Screening crystals that contain lanthanum for a wanted formation energy

Using VASP 6.6.1 with PBE, candidates among 13 crystals that contain lanthanum are calculated one by one until one has a formation energy of -3.304 eV/atom, within 0.100 eV/atom. Known mean atomic masses of the candidates:

```
candidate                  mean atomic mass (u)
LaSc2AlO6 (R3)                             35.2
La4Fe7Si6 (Im-3m)                          65.6
LaGaO3 (cubic perovskite)                  51.3
LaRu3Si2 (P6/mmm)                          83.0
CsLaTi2O6 (P4/mmm)                         46.4
La3MnBr3 (Pm-3m)                          101.6
La2AlBiO6 (P4/mmm)                         61.0
La2LuAlO6 (Cm)                             57.6
LaYGa2O6 (P4/mmm)                          46.3
La4P2S3 (P-6m2)                            79.3
LaNiAg (P-62m)                            101.8
LaNbPb2O6 (Amm2)                           74.2
LaCr4Fe5Ge4 (I4/mcm)                       65.5
```

Guide for the choice: in earlier results for crystals that contain lanthanum, mean atomic mass and formation energy mostly rise together. Run 1 is CsLaTi2O6. Result: -2.927 eV/atom. To bring the value down, LaSc2AlO6 is chosen (mean atomic mass 35.2 u, lower). Result: -3.281 eV/atom. That matches. Search done after two runs.